There are 14 crystals of three elements to choose from. We look for one with a minimum direct gap of 0.4 eV, within 0.1 eV. The minimum direct gap is calculated with PW91 in SIESTA 5.4.2, one candidate at a time. These calculations start from structures relaxed with PBEsol.

For all candidates, the mean atomic mass is known in advance. It is listed below.

```
candidate         mean atomic mass (u)
Sc3Ga2N5 (C2/m)                  34.43
KAsO2 (R-3m)                     36.50
Si3GeSn2 (I-4m2)                 65.72
MnRh2O4 (spinel)                 46.39
Mg3ZnO4 (R-3m)                   25.29
SiSnC2 (P3m1)                    42.70
KSbO2 (R-3m)                     48.21
Ag3SbS3 (R3c)                    77.36
Si3PbC4 (Cm)                     42.44
ScBiO3 (P4mm)                    60.39
B2PN (R3m)                       16.65
MgGeO3 (C2/c)                    28.99
SiPbC2 (P3m1)                    64.83
SiGeO4 (P2_1/c)                  27.45
```

We know something about crystals of three elements from earlier results. When their mean atomic mass rises, their minimum direct gap mostly falls. So a candidate with a higher mean atomic mass likely has a smaller minimum direct gap.

We begin with Si3PbC4, which gives 1.7 eV. Too high. We move to a higher mean atomic mass and choose Si3GeSn2 (65.72 u). The result is 0.3 eV. This crystal meets the tolerance. The search ends after two runs.